**The biaxial strain in the (110) plane that gives Rb2LaAgCl6 (Fm-3m) a chosen volume per atom**

For Rb2LaAgCl6 (Fm-3m), the aim is to locate the biaxial strain in the (110) plane at which the volume per atom equals 31.38 Å³ within 0.03 Å³. The runs below were done with PBEsol in VASP. For this question the available runs cover -1.5, -0.75, 0, +0.75 and +1.5 % only.

Starting at −1.5 %, the calculation gives 30.94 Å³.

Given that stretching a crystal usually gives it more volume, a result that is too low calls for a move toward −0.75 %. The run there gives 31.07 Å³.

By a linear estimate from the last two runs, the target should lie near +1.04 %. Using the closest available setting, +0.75 %, gives 31.37 Å³.

The value is close enough to the target of 31.38 Å³, which ends the search after three runs.